# The ionisation energy of films that contain silicon and the search for a target value

We search 11 films that contain silicon for an ionisation energy of 5.12 eV, within 0.09 eV, and calculate the ionisation energy for one candidate at a time with r2SCAN in VASP. Before these calculations, we relax the crystal structures with PBEsol.

Earlier calculations supply the band gap for all candidates, and I list them here.

```
candidate,crystal structure,film,band gap (eV)
Mg2Si(111),antifluorite,18.3 Å,0.65
HfSiO4(100),P4/nbm,10.1 Å,4.50
NaAlSi(100),P4/nmm,8.2 Å,0.20
SrAl2Si2(11-20),P-3m1,10.4 Å,0.27
SiGeSn2(11-20),R3m,"6.4 Å, H-capped",1.35
SiGe2Sn(11-20),R3m,"6.2 Å, H-capped",1.60
Mg6SiGe2(001),Immm,20.2 Å,0.51
MgSiN2(110),I-42d,9.8 Å,3.14
Si2Sn(010),Imm2,"6.1 Å, H-capped",1.30
SiSn(11-20),P3m1,"6.4 Å, H-capped",1.68
Si3Br(111),–,"9 Å, H-capped, Br at the surface",1.10
```

To choose the next candidate, I rely on earlier results for films that contain silicon: those with a larger band gap mostly have a higher ionisation energy.

We begin the search with NaAlSi(100). Its ionisation energy comes out as 3.39 eV.

This is below the target, so we pick a crystal with a larger band gap next: SiSn(11-20), with a band gap of 1.68 eV. It gives 4.87 eV.

With the result below the target, we turn to a larger band gap. The candidate MgSiN2(110) has a band gap of 3.14 eV and gives 5.54 eV.

The search toward the target of 5.12 eV ends without a match. Based on the results and the rule I follow, the band gap should lie between 1.68 eV and 3.14 eV, but none of the candidates I have not yet tried falls there. The closest value belongs to SiSn(11-20): 4.87 eV.